Task: among 12 films with (010) faces that contain oxygen, find one with an ionisation energy of 8.4 eV ± 0.1 eV. Each candidate is calculated separately with HSE06@PBE in GPAW 26.7.0. Geometries come from an earlier relaxation with PBEsol. The band gap of each candidate is known from earlier calculations:

| candidate | crystal structure | film | band gap (eV) |
|---|---|---|---|
| HfGeO4(010) | P2_1/m | 3.9 Å | 6.30 |
| YTaO4(010) | P2_1/c | 9.9 Å | 5.50 |
| GeSnO4(010) | Cmmm | 13.1 Å | 2.51 |
| PbCO3(010) | Pnma | 7.7 Å | 5.13 |
| Li4SiGeO6(010) | Cm | 9.5 Å | 5.93 |
| Li3Al2GaO6(010) | C2/m | 4.3 Å | 4.05 |
| Hf3Sn3Se4O8(010) | – | 7 Å, Se at the surface | 1.42 |
| Mg2ZnO3(010) | Immm | 8.5 Å | 4.22 |
| ZrHfO4(010) | Pc | 5.0 Å | 5.19 |
| Na2ZnGeO4(010) | C222_1 | 7.7 Å | 3.93 |
| LiLa2TaO6(010) | P2_1/c | 11.5 Å | 5.16 |
| Mg2CdO3(010) | Immm | 6.7 Å | 3.35 |

In earlier results for films with (010) faces that contain oxygen, band gaps and ionisation energies mostly rise together: a larger band gap, a higher ionisation energy. The selection follows this trend. First run: HfGeO4(010), giving 9.0 eV. The value exceeds the target, so the next candidate has a smaller band gap. ZrHfO4(010), at 5.19 eV, gives 8.4 eV. This crystal matches the target value 8.4 eV, so the search stops after two runs.